The aim is to determine at which pressure the lattice parameter c of Pd2Ge (P6_3/mmc) reaches 5.51 Å, within 0.01 Å. This is addressed with calculations at the PBEsol level in CP2K 2026.2. Calculations are available only at 0, 2.5, 5, 7.5 and 10 GPa.

A first calculation at 0 GPa yields 5.58 Å. Pressure usually shortens the lattice parameters, as is known. As the value so far is too high, the search continues with 5 GPa, which produces 5.51 Å. This satisfies the tolerance. The search therefore ends, having required two runs in total.